Finding the shear strain between [110] and [001] that gives BP (zinc blende) a wanted mean nearest-neighbour distance

We want the mean nearest-neighbour distance of BP (zinc blende) to come to 1.940 Å, within 0.001 Å, by changing the shear strain between [110] and [001]. Calculations with PBEsol in VASP show when it does. The choice is limited to 0, +1.5, +3 and +4.5 %, the only settings at which runs can be made.

Start with 0 %: the result is 1.958 Å. The first result, taken at an end of the range, was too high. That leaves settings on one side only, so we go on with +1.5 %, which yields 1.949 Å.

From the last two runs, a linear estimate puts the target at about +3.0 %. At +3 %, the nearest available setting, the result is 1.941 Å. This meets the target within the tolerance, and the search ends.